## Finding the pressure that gives MgSn5O6 (Pm) a chosen band gap

At which pressure does the band gap of MgSn5O6 (Pm) come to 0.68 eV? The tolerance is 0.03 eV. To answer this, I ran PBE calculations in GPAW. The atomic positions and cells were relaxed with r2SCAN+D3(BJ) beforehand. The calculations can only be done at 0, 2.5, 5 and 7.5 GPa.

The first calculation is at 0 GPa. The result is 0.90 eV. A value above the target at the end of the range leaves only one direction open. The run with 5 GPa comes next and gives 0.47 eV.

I drew a straight line through the last two results. It meets the target at about 2.6 GPa. The nearest setting is 2.5 GPa, which gives 0.67 eV. The result matches 0.68 eV within the tolerance. So the search stops after three runs.